## Search among crystals of space group R-3m for a target maximum zone-centre phonon frequency without LO shift

It is to be determined which of 17 crystals of space group R-3m reaches a maximum zone-centre phonon frequency without LO shift of 392.69 cm⁻¹, with a tolerance of 20.00 cm⁻¹. The calculations are run one candidate at a time in VASP, with r2SCAN+rVV10.

For reference, mean nearest-neighbour distance is listed below for all candidates, taken from calculations made earlier.

```
candidate  mean nearest-neighbour distance (Å)
NbO2                                     2.067
P2Se3                                    2.554
Bi2Te2S                                  3.019
HfBrN                                    2.368
NbS2                                     2.475
GaS                                      2.331
Y2Te2S                                   2.951
AlS                                      2.310
ScInN2                                   2.273
HfIN                                     2.434
TaS2                                     2.468
Sb2Te3                                   3.036
Bi2S3                                    2.777
As2S3                                    2.524
InS                                      2.524
FeCl2                                    2.450
Bi2Se3                                   2.900
```

Among crystals of space group R-3m, a larger mean nearest-neighbour distance has mostly been found together with a lower maximum zone-centre phonon frequency without LO shift in earlier results. The choice of the next candidate was guided by this. AlS is calculated first, and its maximum zone-centre phonon frequency without LO shift comes out as 502.04 cm⁻¹. The result is above the target. As2S3, whose mean nearest-neighbour distance is larger (2.524 Å), is calculated next, and 346.81 cm⁻¹ is obtained. Fitting a straight line to the last two results gives a mean nearest-neighbour distance of about 2.461 Å. So TaS2 is next, at 2.468 Å. Its result is 381.08 cm⁻¹. With 381.08 cm⁻¹, TaS2 lies within the tolerance, and the search ends after three runs.